The question is which share of Te replaced by Se brings the volume per atom of AlAgTe2 (I-42d) to 23.99 Å³, within 0.30 Å³. Calculations with PET-MAD-S 1.6+D3(BJ) in UPET answer it. The set of possible settings is limited to 0, 50, 75 and 100 %.

Run one is at 0 %. It gives 30.12 Å³. The first setting lay at the edge of the range. The resulting value was too high. The search could only continue in one direction. It continued with 50 %. The value there is 27.04 Å³.

Fitting a straight line to the last two points puts the target at about 100 %. The run at 100 %, the nearest option, gives 24.15 Å³. This is close enough to 23.99 Å³. The search is complete.